This section looks at the lattice parameter c of NbPbNO2 (P4/mmm). We look for the pressure where it equals 4.09 Å, within 0.01 Å. All runs use r2SCAN in VASP. The runs are limited to 0, 3, 6 and 12 GPa.

The first run is at 0 GPa. It gives 4.13 Å.

The value so far is too high. We know that pressure usually shortens the lattice parameters. So the next run used 3 GPa. It gave 4.11 Å.

From the last two runs, a straight line puts the target near 6.0 GPa. We use 6 GPa, which is nearest. This gives 4.09 Å.

That is close enough to the target of 4.09 Å. The search stops here.

Table of all runs, in the order they were carried out:

| pressure (GPa) | c (Å) |
|---|---|
| 0 | 4.13 |
| 3 | 4.11 |
| 6 | 4.09 |